The question is which biaxial strain in the (001) plane gives ZrCoMoSi2 (I-4m2) a volume per atom of 15.00 Å³, with a tolerance of 0.01 Å³. PBEsol calculations in VASP settle it. The choice is limited to -0.5, 0, +0.5 and +1 %, since calculations are possible at these settings and at no others.

The first run, at 0 %, gives 14.87 Å³. It is known that stretching a crystal usually gives it more volume. Because the current value is too low, the next run used +0.5 % and obtained 14.94 Å³.

A linear estimate puts the target at roughly +0.93 %, so the next run is at +1 %, the closest setting. It gives 15.00 Å³. That result is within the tolerance, and the search stops after three runs.